The question addressed by these PBEsol calculations in VASP is at which biaxial strain in the (001) plane the mean nearest-neighbour distance of BaCaNb2O6 (P4/mmm) equals 2.1510 Å, within a tolerance of 0.0010 Å. Only the settings -3, -2, -1 and 0 % were available for the runs.

The search begins at 0 %, with a result of 2.1663 Å.

At this point the result is too high. It is known that stretching a crystal usually moves its atoms apart. This points the search toward -1 %, where the value is 2.1594 Å.

According to a straight line through the previous two runs, the target lies at about -2.2 %. At -2 %, the setting closest to this, the calculation gives 2.1509 Å.

That value is close enough to the target of 2.1510 Å, and no further runs are needed.